This search covers 11 crystals of four elements. The aim is a maximum zone-centre phonon frequency without LO shift of 495 cm⁻¹, within 30 cm⁻¹, calculated with PBEsol in VASP 6.6.1, one crystal after another. Earlier calculations supply the mean nearest-neighbour distance of the candidates. They appear in the following table.

| candidate | mean nearest-neighbour distance (Å) |
|---|---|
| KAsCO (R3m) | 1.762 |
| Nb2VCN2 (I4/mmm) | 2.100 |
| MnCoRhGe (F-43m) | 2.532 |
| CsLiTa2O6 (Fm-3m) | 2.178 |
| Li5HfAs2N (P4/mmm) | 2.233 |
| MnAlNiIr (Pmmm) | 2.544 |
| ScAl2GaO6 (R3) | 1.899 |
| Na2PdBr3Cl (Amm2) | 2.539 |
| ScBiSeO2 (I4mm) | 2.348 |
| K2TaAsO6 (Fm-3m) | 2.047 |
| ZrSiGeN4 (Cm) | 1.858 |

Among crystals of four elements, a larger mean nearest-neighbour distance mostly goes with a lower maximum zone-centre phonon frequency without LO shift, according to earlier results. The search uses this to pick candidates.

We begin the search at Na2PdBr3Cl, which yields 315 cm⁻¹. Below target, so a smaller mean nearest-neighbour distance is next: ScBiSeO2 (2.348 Å) gives 512 cm⁻¹. This crystal fits 495 cm⁻¹, so the search closes after two runs.